Which of 9 crystals of space group P4/mmm that contain oxygen has an effective electron mass of 0.213 mₑ, within 0.020 mₑ? We calculate the effective electron mass with PBEsol in SIESTA, one candidate after another. Before these calculations, the crystal structures are relaxed with PBE.

The table below collects the minimum direct gap of every candidate from earlier calculations.

```
candidate   minimum direct gap (eV)
LaYGa2O6                       3.07
La2ScInO6                      2.80
La2ScAlO6                      2.85
BaSn2PbO6                      1.06
Ba2ZrSnO6                      2.93
La2ScGaO6                      2.96
Ba3ZrSn2O9                     1.30
Sr2ScTaO6                      1.44
Sr3Ti2SnO9                     2.20
```

Earlier results establish a rule that holds for crystals of space group P4/mmm that contain oxygen: the minimum direct gap and the effective electron mass mostly rise together. This rule steers the search.

For the first candidate, BaSn2PbO6, the calculation yields 0.172 mₑ. This is too low, so we turn to a crystal with a larger minimum direct gap: Ba3ZrSn2O9, with 1.30 eV, which gives 0.217 mₑ. The value lies within the tolerance, so this is the crystal in question and no further candidates need checking.